Which biaxial strain in the (10-10) plane brings the volume per atom of TeO3 (R-3c) to 11.42 Å³, within 0.03 Å³, can be answered with PET-MAD-S 1.6 calculations in UPET, and that is what was done here. Runs are only possible at -1.6, -0.8, 0, +0.8 and +1.6 %, so the answer has to come from one of those settings.

A first calculation at 0 % comes out at 11.56 Å³. The value so far is too high, and since stretching a crystal usually gives it more volume, the next setting to try is -0.8 %, which gives 11.43 Å³. That falls within the tolerance, so no further runs are needed.